Which of 14 crystals of four elements has an effective hole mass of 2.62 mₑ, within 0.10 mₑ? We calculated the effective hole mass with LDA in VASP 6.6.1, one candidate at a time. The structures entering these calculations had been optimized with PBE.

Values of the band gap from earlier calculations are collected for all candidates in the following table.

| candidate | structure | band gap (eV) |
|---|---|---|
| ZrHfSn2O8 | Cmm2 | 2.36 |
| MgAlInO4 | R3m | 2.38 |
| Al3GaB2As6 | Cm | 0.31 |
| LaY7H8O8 | P4mm | 1.77 |
| CsCdI2Cl | Pmmm | 1.45 |
| Al3GaIn2P6 | P3m1 | 0.97 |
| AlGa3In2N6 | C2/m | 0.51 |
| LiGaAsI | R3m | 0.56 |
| Al12SbAs9P2 | Pm | 1.18 |
| Y6AlGaN8 | C2/m | 0.47 |
| CaLi2Si2O6 | R-3 | 3.05 |
| Sr3Ti2PbO9 | P4/mmm | 0.85 |
| TiSnPb2O6 | Pmm2 | 1.80 |
| Al2GaB3P6 | Cm | 0.47 |

Among crystals of four elements, a larger band gap has mostly been found together with a larger effective hole mass in earlier results, and the selection of candidates was guided accordingly. The first candidate, Y6AlGaN8, gives an effective hole mass of 0.45 mₑ. As the result falls short of the target, we turned to a crystal with a larger band gap, namely ZrHfSn2O8 (2.36 eV), which yields 1.75 mₑ. To raise the result, we selected a crystal with a larger band gap: CaLi2Si2O6, at 3.05 eV. Its calculation yields 3.59 mₑ. Fitting a straight line to the last two points, the target corresponds to a band gap near 2.69 eV. MgAlInO4, at 2.38 eV, is the nearest candidate left and yields 2.57 mₑ. With the tolerance met, this crystal is identified as the one sought.